The aim here is to find the biaxial strain in its plane for which WMoSe4 (single layer) has a maximum zone-centre phonon frequency without LO shift of 299.73 cm⁻¹, to within 0.90 cm⁻¹. Calculations were carried out with tblite at the GFN1-xTB level. Runs are available at 0, +1, +2 and +4 % and at no other settings.

The first run, at +1 %, gives 304.47 cm⁻¹.

As the result lies above the target and one point alone does not show which way to proceed, we tried +2 % next, obtaining 300.18 cm⁻¹. This meets the target within the tolerance, and the search is therefore complete.